At which share of Si replaced by V does the lattice parameter a of ZrRuSi (P-62m) reach 6.5193 Å, within 0.0100 Å? To answer this, we ran r2SCAN calculations in the unnamed code. We only have calculations at 0, 33.3, 66.7 and 100 %, so those are the settings to choose from.

The first run, at 33.3 %, gives 6.6093 Å.

The target is lower than that, but one point isn't enough to know which way to go. A run at 0 % gives 6.6796 Å.

A linear estimate from the last two runs points to about 76 %. We use 66.7 %, the closest setting available, and get 6.5209 Å.

This lands within the tolerance around the target of 6.5193 Å, so no further runs are needed.